Locating, among crystals of space group P4/mmm that contain chlorine, a crystal of given volume per atom

Among 9 crystals of space group P4/mmm that contain chlorine, I looked for one with a volume per atom of 38.337 Å³ within 1.000 Å³, calculating the volume per atom with PET-OMAD-S in UPET 0.3.1 for one candidate at a time. The following table lists the mean atomic mass, already known for every candidate.

| candidate | mean atomic mass (u) |
|---|---|
| Ca6SbPCl6 | 43 |
| Na5ICl4 | 38 |
| Rb2PtCl4 | 73 |
| Rb2BrCl | 72 |
| Cs2ICl | 107 |
| CsNaICl | 80 |
| Cu4BN2Cl | 41 |
| Li2ClF | 17 |
| Na2HCl | 21 |

For crystals of space group P4/mmm that contain chlorine, previous results indicate that the volume per atom is mostly larger when the mean atomic mass is higher. This guided my selection.

I began with Cs2ICl and found a volume per atom of 49.346 Å³. This is too high, so I turned to a crystal with a lower mean atomic mass: CsNaICl, whose mean atomic mass is 80 u. It gave 42.461 Å³. Drawing a straight line through the two most recent points, I expect the target at a mean atomic mass of roughly 64 u. I therefore calculated Rb2BrCl, whose mean atomic mass of 72 u is the closest left, and obtained 37.727 Å³. With this result inside the tolerance, I identified this crystal as the one sought.